Sn2CO6 (C222): pressure required for a given mean nearest-neighbour distance

Problem: at which pressure does the mean nearest-neighbour distance of Sn2CO6 (C222) reach 1.635 Å, within 0.001 Å? Calculations with PBE in VASP answer this. The set of settings for which results can be obtained is limited to 0, 3, 6 and 12 GPa.

The search begins at 0 GPa, where the value is 1.643 Å. The current result is too high. It is known that pressure usually brings the atoms closer together. The search therefore moves to 3 GPa, which yields 1.635 Å. The deviation from the target 1.635 Å is within the tolerance. The search ends here.